### Determination of the share of Ni replaced by Pt at which LaNi5 (P6/mmm) attains a given formation energy

The formation energy of LaNi5 (P6/mmm) is to be brought to -0.67 eV/atom, with a tolerance of 0.02 eV/atom, by varying the share of Ni replaced by Pt. All values are obtained from optB88-vdW calculations in VASP. Only a limited set of settings is available for the calculations, namely 0, 20, 60, 80 and 100 %.

The search is begun at 80 %, where -0.74 eV/atom is found.

As the result lies too low and one run gives no direction, a second calculation is carried out at 60 %. It yields -0.66 eV/atom. The target of -0.67 eV/atom is thus met within the tolerance, and the search is complete after two runs.